The aim is to find the pressure at which the density of ScAlBi2O6 (P4/mmm) comes to 7.956 g/cm³, within 0.010 g/cm³, using PW91 calculations in SIESTA 5.4.2. Calculations can be carried out only at the following settings: 0, 2, 4 and 6 GPa.

The first run, at 6 GPa, gives 8.224 g/cm³. At this stage the value is too high. Given that pressure raises the density, 2 GPa is the setting to try next, and it gives 8.051 g/cm³. From a linear estimate through the last two runs, the target lies near -0.2 GPa. The run at 0 GPa, the closest available, gives 7.960 g/cm³. This is within the tolerance of the target, and the search ends.